**Locating the thickness of a film with (11-20) faces that yields a desired mean nearest-neighbour distance for WSiC2 (R3m)**

At which thickness of a film with (11-20) faces does the mean nearest-neighbour distance of WSiC2 (R3m) reach 1.8882 Å, within 0.0010 Å? We answer this with PET-OMAD-S calculations in UPET. Runs can be carried out only at 4.7, 6.2, 7.8 and 9.3 Å, with no intermediate settings.

We start at 4.7 Å and obtain 1.8678 Å. The first run used a setting at one end of the available range and gave a value below the target, so only settings on one side remain. The next run, at 7.8 Å, gives 1.8832 Å.

The step was too small, though correctly directed. The next run, at 9.3 Å, gives 1.8881 Å. No further adjustment is required, as this result meets the tolerance.